This section describes a search: at which share of In replaced by Al does the lattice parameter a of In6As5P (Pm) come to 6.9978 Å, within 0.0300 Å? The calculations were done with r2SCAN, using VASP. Only the settings 0, 16.7, 66.7, 83.3 and 100 % can be computed, and the search is restricted to these values.

At 0 %, the first calculation gives 7.4366 Å. Because the first run already sat at the end of the range and came out too high, every remaining setting lies on one side of it. We therefore continued with 66.7 % and obtained 7.0808 Å.

From the last two runs, a linear estimate gives about 82 %. At 83.3 %, the nearest available setting, the result is 6.9889 Å. Since this is within the tolerance, we stop here.